Finding a crystal with a wanted maximum zone-centre phonon frequency without LO shift among crystals that contain arsenic

We want to find, among 10 crystals that contain arsenic, one with a maximum zone-centre phonon frequency without LO shift of 377 cm⁻¹ give or take 20 cm⁻¹. Each candidate is calculated in turn using MACE 0.3.16 with MACE-MPA-0. For reference, the candidates and their mean nearest-neighbour distances from earlier calculations are:

| candidate | mean nearest-neighbour distance (Å) |
|---|---|
| RuAsP (Pmn2_1) | 2.3599 |
| ZrZn4Bi2As2 (P4/mmm) | 2.7316 |
| NiReAs (half-Heusler) | 2.4529 |
| AlGa2As2N (Pm) | 2.1965 |
| ZnPbAsP (P3m1) | 2.5297 |
| BAs (wurtzite) | 2.0899 |
| Ga2InAsN2 (P3m1) | 2.1114 |
| LiAsO2 (R-3m) | 2.2130 |
| ScNi6AsP3 (P-6m2) | 2.3203 |
| Fe2SbAsO6 (R3m) | 1.9212 |

Earlier results for crystals that contain arsenic show that those with a larger mean nearest-neighbour distance mostly have a lower maximum zone-centre phonon frequency without LO shift. This guides which candidate to try next. Our first calculation is for Fe2SbAsO6, with a result of 695 cm⁻¹. The result is above the target. Next is RuAsP, whose mean nearest-neighbour distance is larger at 2.3599 Å, and it comes out at 363 cm⁻¹. Since the value is within the tolerance, this is the crystal the search was meant to find.